What biaxial strain in the (010) plane brings Si3Ge2C (Cm) to the wanted density

The task is to find the biaxial strain in the (010) plane at which Si3Ge2C (Cm) has a density of 3.95 g/cm³, to within 0.01 g/cm³. The density is calculated with PBEsol in GPAW. We are restricted to runs at -1, 0, +1 and +2 %.

At 0 %, the first calculation gives 3.91 g/cm³.

The value so far is too low. Since stretching a crystal usually lowers its density, the next setting to try is −1 %, which gives 3.95 g/cm³.

The search is therefore complete after two runs, with the result within the tolerance.